## Matching a set minimum direct gap among crystals that contain boron

Among 12 crystals that contain boron, one with a minimum direct gap of 3.56 eV, within 0.10 eV, is sought. Each candidate gets its own PBE+D3 calculation in CP2K 2026.2.

From earlier calculations, volume per atom for each candidate is as follows.

```
candidate	volume per atom (Å³)
AlBAs2 (R3m)	18.51
Ca4B3SbO10 (Cm)	13.04
AlGaBP3 (P3m1)	17.55
AlBN2 (P3m1)	8.22
AlBPN (P3m1)	11.43
In2BP3 (I-4m2)	20.52
AlBAs2 (P3m1)	18.40
BSb (zinc blende)	18.15
GaBPN (P-6m2)	15.56
B2PN (P-4m2)	8.66
AlB3N4 (Imm2)	10.20
InB6N7 (Fmm2)	10.29
```

Guide for the choice: in earlier results for crystals that contain boron, volume per atom and minimum direct gap mostly move in opposite directions, a larger volume per atom with a smaller minimum direct gap.

BSb is calculated first and gives 2.84 eV.

That is below the target, so the next candidate should have a smaller volume per atom: GaBPN, whose volume per atom is 15.56 Å³. It gives 0.59 eV.

GaBPN breaks the rule of thumb: its result lies further from the target. The volume per atom does not settle everything, and the search continues. To raise the result, the next crystal has a smaller volume per atom: AlBN2, at 8.22 Å³. Its calculation gives 5.02 eV.

The last two results give a linear estimate of about 10.64 Å³ for the volume per atom. Among the remaining crystals InB6N7 is closest, at 10.29 Å³. It gives 3.52 eV.

That matches the target of 3.56 eV within the tolerance. Search done after four runs.